The aim is to find the biaxial strain in the (001) plane that brings the volume per atom of Fe3Co2 (I4/mmm) to 11.68 Å³, within 0.01 Å³. Each run is an MEAM calculation in LAMMPS. For reference, the available settings are 0, +0.75, +1.5 and +2.25 %, and no others.

The search starts at 0 %, with a result of 11.66 Å³. The value so far is too low. Since stretching a crystal usually gives it more volume, the next run moves to +0.75 %, which gives 11.71 Å³. The search ends without a match. The target of 11.68 Å³ lies between the results for 0 % and +0.75 %, two neighbouring settings, but neither is within the tolerance. The closest is 0 %, with 11.66 Å³. A straight line between the two results reaches the target at about +0.30 %.